Finding the pressure that gives Al2InAs2P (I-4m2) a target lattice parameter c

Target: a lattice parameter c of 17.1806 Å for Al2InAs2P (I-4m2), within 0.0080 Å. Setting varied: pressure. Each run is calculated with PBEsol in the unnamed plane-wave code. Runs are available only at the following settings: 0, 0.5, 1 and 2 GPa.

The search starts at 0.5 GPa, where the result is 17.1434 Å. The result is too low, and because pressure usually shortens the lattice parameters, the search moves to 0 GPa. This run gives 17.1862 Å.

This value is close enough to the target, and the search stops here. Between the runs, interpolation gives about 0.065 GPa for exactly 17.1806 Å.